## Finding the volume per atom that gives ZrN (rock salt) a chosen pressure

At which volume per atom does the pressure of ZrN (rock salt) come to −10 GPa, within 1 GPa? This is answered with PBEsol+D3(BJ) in the unnamed code. Values can be obtained at 11.085, 11.254, 11.778 and 12.009 Å³, but not in between.

Starting at 11.778 Å³, the value is −5 GPa. The next run uses 12.009 Å³ and gives −10 GPa. This choice follows from the last result, which was too high, and from the fact that a smaller volume means a higher pressure. With this, the target is reached. Two runs were needed in total.